# Matching a target Fermi velocity within crystals that contain silver

Which of these 8 crystals that contain silver has a Fermi velocity of 5.9 ×10⁵ m/s, within 0.3 ×10⁵ m/s? I calculate the Fermi velocity one candidate at a time, with PBEsol in VASP. Known mean nearest-neighbour distances of the candidates, from earlier calculations:

```
candidate	structure	mean nearest-neighbour distance (Å)
TiAlAgIr	F-43m	2.690
CdAg2	I4/mmm	2.838
Li2CdAg	F-43m	2.799
MnAgO2	R-3m	1.998
Ag3Pd	P-6m2	2.810
NiAg	I4_1/amd	2.660
InAgSn	half-Heusler	2.912
CoAg	CsCl type	2.605
```

Earlier results for crystals that contain silver show that those with a larger mean nearest-neighbour distance mostly have a higher Fermi velocity. I use this to choose candidates.

I begin with InAgSn and get a Fermi velocity of 9.7 ×10⁵ m/s. That is above the target. Next is NiAg, with a smaller mean nearest-neighbour distance of 2.660 Å. Result: 2.2 ×10⁵ m/s. The last two results, joined by a straight line, point to a mean nearest-neighbour distance of about 2.784 Å. I pick Li2CdAg, at 2.799 Å, and get 9.3 ×10⁵ m/s. Linear estimate: the target lies near a mean nearest-neighbour distance of 2.732 Å. The closest remaining candidate is TiAlAgIr (2.690 Å), which gives 2.8 ×10⁵ m/s. I found no match. From the results so far and the rule behind the search, the crystal I want should have a mean nearest-neighbour distance between 2.690 Å and 2.799 Å, but none of the untried candidates falls in that range. The closest was TiAlAgIr, at 2.8 ×10⁵ m/s.